Strain along [010] under uniaxial stress as a control parameter for the uniaxial stress of HfO2 (P2_1/c)

We want to find the strain along [010] under uniaxial stress at which HfO2 (P2_1/c) has a uniaxial stress of 7.73 GPa, to within 0.80 GPa. The calculations are done with PBE in VASP 6.6.1. In this protocol, the allowed settings are fixed to -3, -1.5, +1.5 and +3 %. Intermediate settings cannot be run.

We begin with −1.5 %, which yields −3.88 GPa. Known from physics: more stretching needs more tensile stress. With the current value too low, the search moves to +3 % and obtains 8.13 GPa. With this, the target of 7.73 GPa is met within the tolerance, and the search stops. For reference, interpolation between the runs gives about +2.85 % for exactly 7.73 GPa.